Searching films that contain sulfur for a target ionisation energy

This page records a search among 9 films that contain sulfur for an ionisation energy of 5.50 eV, with a tolerance of 0.07 eV. Each candidate is calculated in turn with PBEsol in GPAW. We already have the mean nearest-neighbour distances of all the candidates from earlier work:

| candidate | crystal structure | film | mean nearest-neighbour distance (Å) |
|---|---|---|---|
| GePbSeS(100) | Pmn2_1 | 8.0 Å | 2.5810 |
| LiGaS2(100) | Pna2_1 | 16.4 Å | 2.2870 |
| AlAgSeS(010) | Cc | 4.1 Å | 2.3411 |
| Pb3SeS2(110) | I4/mmm | 9.0 Å | 2.8810 |
| BaPbS2(11-20) | R-3m | 6.5 Å | 2.9504 |
| Sn2Pb3S5(010) | C2/m | 5.8 Å | 2.6033 |
| Zr3S2O4(001) | – | 8 Å, S at the surface | 2.1343 |
| SrS(001) | – | 15 Å, Sr at the surface | 2.9622 |
| TlBiS2(11-20) | R-3m | 4.1 Å | 2.6555 |

Earlier results for films that contain sulfur show that those with a larger mean nearest-neighbour distance mostly have a lower ionisation energy, which guides the choice.

The search begins with Sn2Pb3S5(010), giving 4.31 eV. The value falls short of the target, which points to a smaller mean nearest-neighbour distance. The next candidate is Zr3S2O4(001), with 2.1343 Å, giving 6.69 eV. The linear estimate from the last two results is a mean nearest-neighbour distance of about 2.3688 Å. The closest remaining candidate is AlAgSeS(010), at 2.3411 Å, which gives 6.13 eV. The last two results, taken on a straight line, reach the target at a mean nearest-neighbour distance of approximately 2.5737 Å. The candidate closest to this value is GePbSeS(100) (2.5810 Å), for which the result is 4.65 eV. The results gathered so far, together with the search rule, narrow the mean nearest-neighbour distance of the wanted crystal to between 2.3411 Å and 2.5810 Å. As there are no untried candidates in that range, the search ends here. The closest we got was AlAgSeS(010)'s value of 6.13 eV.